I look among 10 crystals of the NiAs type for one with a lattice parameter a of 3.316 Å, to within 0.030 Å. Each candidate is calculated in turn with TPSS in VASP 6.6.1. Known mean atomic mass of each candidate:

| candidate | mean atomic mass (u) |
|---|---|
| NiAs | 66.81 |
| BiSb | 165.37 |
| CoS | 45.50 |
| NiBi | 133.84 |
| ZrC | 51.62 |
| NiSb | 90.23 |
| GaP | 50.35 |
| NbAs | 83.91 |
| TaS | 106.50 |
| AlSb | 74.37 |

In earlier results for crystals of the NiAs type, mean atomic masses and lattice parameters a mostly rise together, a higher mean atomic mass with a larger lattice parameter a. That guides which candidate I try. Run 1 is NiBi, giving 4.143 Å. The result is too high. Next is ZrC, with a mean atomic mass of 51.62 u, which is lower. It gives 3.382 Å. Above target, so I go to CoS, with a lower mean atomic mass of 45.50 u, and get 3.319 Å. That is the one. I stop here.